### Choosing among point defects in crystals that contain germanium by substitution energy

This example searches among 9 point defects in crystals that contain germanium. The goal is a substitution energy of 1.08 eV, within 0.10 eV. Each run calculates one candidate with r2SCAN in the unnamed code.

Each candidate's change in volume per atom is known from earlier calculations and is shown in the table.

<table>
<tr><th>candidate</th><th>crystal structure</th><th>defect</th><th>change in volume (%)</th></tr>
<tr><td>Ir4SiGe3</td><td>R3</td><td>Sb-doped, cell of 32 atoms</td><td>2.51</td></tr>
<tr><td>Si8GeC7</td><td>Pm</td><td>Ga-doped, cell of 32 atoms</td><td>0.91</td></tr>
<tr><td>Ge</td><td>diamond</td><td>Re-doped, cell of 32 atoms</td><td>0.01</td></tr>
<tr><td>Ti2SiGe</td><td>Pmmm</td><td>In-doped, cell of 32 atoms</td><td>1.68</td></tr>
<tr><td>TaGe2</td><td>P6_222</td><td>In-doped, cell of 27 atoms</td><td>1.47</td></tr>
<tr><td>Ag2HgGeTe3S</td><td>Cm</td><td>Se-doped, cell of 32 atoms</td><td>0.73</td></tr>
<tr><td>Si2Ge5Sn</td><td>P3m1</td><td>P-doped, cell of 32 atoms</td><td>-1.77</td></tr>
<tr><td>Si2Ge2SnC</td><td>Cm</td><td>Al-doped, cell of 36 atoms</td><td>-1.73</td></tr>
<tr><td>ZnGeO3</td><td>Pnma</td><td>P-doped, cell of 40 atoms</td><td>4.50</td></tr>
</table>

What do earlier results tell us? For point defects in crystals that contain germanium, the substitution energy is mostly higher when the change in volume per atom is larger. We pick candidates with this in mind.

Start with In-doped TaGe2. Its substitution energy is 0.72 eV. The result lies below the target. So we turn to In-doped Ti2SiGe, which has a larger change in volume per atom of 1.68 %. Its value is 1.02 eV. The search ends here, since this crystal is the one we looked for.